**Finding the pressure that gives LuPO4 (I4_1/amd) a target mean nearest-neighbour distance**

The mean nearest-neighbour distance of LuPO4 (I4_1/amd) should come to 1.657 Å, within 0.002 Å. Runs with PET-OMAD-S in UPET search for the pressure that gives it. Settings are limited to 0, 3, 6 and 12 GPa.

First run at 0 GPa: 1.672 Å. The current result is too high. This points to 3 GPa, because pressure usually brings the atoms closer together, and the run at 3 GPa gives 1.658 Å. This meets the target of 1.657 Å within tolerance, and no further runs are needed.